Out of 10 crystals that contain titanium, one with a volume per atom of 16.1 Å³ is sought, within 0.2 Å³. Each candidate is calculated in turn with PET-MAD-S 1.6 in UPET.

For each candidate, the mean atomic mass is already available:

| candidate | structure | mean atomic mass (u) |
|---|---|---|
| TiSiC2 | P-4m2 | 25 |
| TiSiGe | P2/c | 50 |
| TiWSi4 | Amm2 | 57 |
| TiW2 | Fmmm | 139 |
| TiVC | R3m | 37 |
| ZrTi7N4 | Amm2 | 40 |
| CdTiO3 | R-3 | 42 |
| TiMoSi2 | Pmc2_1 | 50 |
| Ti2AlAg | P3m1 | 58 |
| TiSiO4 | I-4m2 | 23 |

The search relies on a trend seen in earlier results for crystals that contain titanium. Those with a higher mean atomic mass mostly have a larger volume per atom.

1. The search starts with TiVC, which gives 12.0 Å³.
2. That is too low, so the next candidate has a higher mean atomic mass: TiW2, with 139 u. It gives 16.1 Å³.

This is the crystal the search was aiming for.